The task is to find, among 11 crystals of three elements, a crystal with a band gap of 4.61 eV, within 0.30 eV. Each candidate is calculated in turn with PBE0 in the unnamed plane-wave code. The table below gives the known mean atomic mass of each candidate.

| candidate | structure | mean atomic mass (u) |
|---|---|---|
| GaGeTe | R-3m | 89.98 |
| GaAlP2 | P-4m2 | 39.66 |
| GaAlAs2 | R3m | 61.64 |
| CdSnAs2 | I-42d | 95.24 |
| RbZnF3 | cubic perovskite | 41.57 |
| SnPSe3 | P2_1/c | 77.32 |
| HfSiO4 | I4_1/amd | 45.10 |
| BaTiO3 | Amm2 | 46.64 |
| Mg3SnO | Pm-3m | 41.52 |
| GaAl3As4 | Amm2 | 56.29 |
| BaLiF3 | cubic perovskite | 40.25 |

Earlier results for crystals of three elements show that those with a higher mean atomic mass mostly have a smaller band gap. We use this to guide the choice.

Our first calculation is for RbZnF3, and it gives a band gap of 7.02 eV. Since the result is above the target, we pick a crystal with a higher mean atomic mass, namely GaAlAs2 (61.64 u). It gives 2.32 eV. Drawing a straight line through the two latest results suggests a mean atomic mass of about 51.86 u. The closest remaining candidate is GaAl3As4 (56.29 u), which gives 2.62 eV. Too low. We move to HfSiO4, whose mean atomic mass is lower at 45.10 u, and get 8.04 eV. A linear estimate from the last two results points to a mean atomic mass near 52.18 u. Among those left, BaTiO3 is closest with 46.64 u, and its result is 4.64 eV. That meets the target of 4.61 eV, and this crystal is the one we were after.